Task: among 12 films with (11-20) faces, find one whose ionisation energy is 4.98 eV, within 0.07 eV. The ionisation energy comes from LDA calculations in SIESTA, done one at a time. The structures were relaxed with a different method, PBEsol, before these calculations. For each candidate, the band gap is already known from previous calculations. The table lists these values.

\begin{tabular}{lrrr}
\hline
candidate & crystal structure & film & band gap (eV) \\
\hline
Ga2AsP(11-20) & R3m & 3.9 Å & 1.67 \\
Zn2TeS(11-20) & R3m & 4.0 Å & 3.01 \\
Mg2TeS(11-20) & P3m1 & 8.6 Å & 2.57 \\
Al2O3(11-20) & R3m & 6.0 Å & 4.02 \\
ZnSiN2(11-20) & R3m & 7.6 Å & 1.34 \\
Ga4InP5(11-20) & R3m & 3.9 Å & 1.78 \\
NaLi5P2(11-20) & P3m1 & 4.3 Å & 0.85 \\
Zn3BeSeS3(11-20) & R3m & 9.4 Å & 2.52 \\
MgAlGaO4(11-20) & R3m & 4.7 Å & 2.75 \\
Cd2TeSe(11-20) & P3m1 & 8.9 Å & 1.60 \\
GaAlAs2(11-20) & R3m & 4.0 Å & 1.73 \\
Si3Ge2C(11-20) & P3m1 & 3.6 Å & 0.53 \\
\hline
\end{tabular}

Earlier results for films with (11-20) faces show that those with a larger band gap mostly have a higher ionisation energy. This guides the choice of the next candidate. First comes MgAlGaO4(11-20), with an ionisation energy of 6.72 eV. Too high. The search moves to a smaller band gap and takes ZnSiN2(11-20) (1.34 eV). Its result is 5.70 eV. The result is above the target. A crystal with a smaller band gap is next, Si3Ge2C(11-20) at 0.53 eV, and it gives 5.02 eV. That settles it: this is the crystal that was looked for.